The mean nearest-neighbour distance of crystals of four elements and the search for a target value

To find the crystal among 8 crystals of four elements whose mean nearest-neighbour distance is 2.4107 Å, within 0.0200 Å, the candidates were calculated one by one with VASP at the PBEsol level.

Each candidate is listed below together with its mean atomic mass, which was known in advance.

```
candidate	mean atomic mass (u)
TaSi5SnC5 (Cm)	41.7
V2InTlO6 (R3)	51.7
Zn5PbSe4S2 (Cm)	76.2
Sc2AlGa2N5 (R3m)	32.6
Mg2TaBiN4 (I-4m2)	61.8
Rb2LiVS4 (Fddd)	44.6
Cr2AlGaO6 (R3)	29.7
PdPtBiSb (P3m1)	158.1
```

Since earlier results for crystals of four elements show that a higher mean atomic mass generally comes with a larger mean nearest-neighbour distance, this was used as a guide in the search.

I started with TaSi5SnC5, and its mean nearest-neighbour distance comes out as 1.9223 Å. The value is below the target, so the search moves to a candidate with a higher mean atomic mass. This is Zn5PbSe4S2, whose mean atomic mass is 76.2 u, and it gives 2.4107 Å. This meets the target: Zn5PbSe4S2 gives 2.4107 Å, after two runs in total.